Runs with PBE in GPAW determine at which strain along [111] under uniaxial stress the volume per atom of GaSb (zinc blende) comes to 30.327 Å³, within 0.030 Å³. Calculations are available only at 0, +1, +2 and +3 %.

At 0 %, the first run yields 29.943 Å³. Because stretching a crystal usually gives it more volume, a value that is too low points to the next setting, +1 %. It gives 30.128 Å³. By linear estimate from the last two runs, the target lies at about +2.1 %. The run at +2 %, the nearest setting available, gives 30.325 Å³. This lies within the tolerance, and the search is complete.